Locating the pressure that yields a desired density for CdHg4Te3Se2 (C2/m)

Using VASP with PBEsol, we search for the pressure that brings the density of CdHg4Te3Se2 (C2/m) to 10.3 g/cm³ within 0.1 g/cm³. The accessible settings are restricted to 0, 1.5, 3 and 6 GPa.

We start at 0 GPa and obtain 9.5 g/cm³. The value obtained so far is too low. It is known that pressure raises the density, so the search moves to 1.5 GPa and obtains 9.7 g/cm³. From a straight line through the last two runs, the target lies near 6.0 GPa. Running at the nearest setting, 6 GPa, yields 10.3 g/cm³. No further adjustment is required, as this result meets the tolerance.